### Density of ZnSiO3 (C2/m) as a function of strain along [010] under uniaxial stress

Target: a density of 4.979 g/cm³ for ZnSiO3 (C2/m), to within 0.005 g/cm³. Variable: strain along [010] under uniaxial stress. Calculations: PET-MAD-S 1.6+D3(BJ), UPET. Calculations are available only at 0, +1, +2 and +3 %.

At 0 %, the calculation yields 5.039 g/cm³.

The result is too high. The next setting, +1 %, was taken on the side indicated by the fact that stretching a crystal usually lowers its density. It gave 5.007 g/cm³.

By a linear estimate from the two latest runs, the target lies at about +1.9 %. The run is made at +2 %, the nearest possible setting, and gives 4.976 g/cm³.

This meets the target within the tolerance. No further runs were made.